We look for the biaxial strain in the (001) plane that brings the density of SiSn (Pmma) to 4.561 g/cm³, within 0.008 g/cm³, using PET-MAD-S 1.6 calculations in UPET. Only the settings -1.5, -0.75, 0, +0.75 and +1.5 % are available for calculation.

Starting at -1.5 %, we get 4.586 g/cm³.

The current value is too high. It is known that stretching a crystal usually lowers its density, so the search shifts to -0.75 % and finds 4.548 g/cm³.

The search ends without a match. Settings -1.5 % and -0.75 % sit next to each other and their results enclose the target of 4.561 g/cm³, but each falls outside the tolerance. The best available is -0.75 %, giving 4.548 g/cm³. Interpolating linearly between the two puts the target at roughly -1.01 %.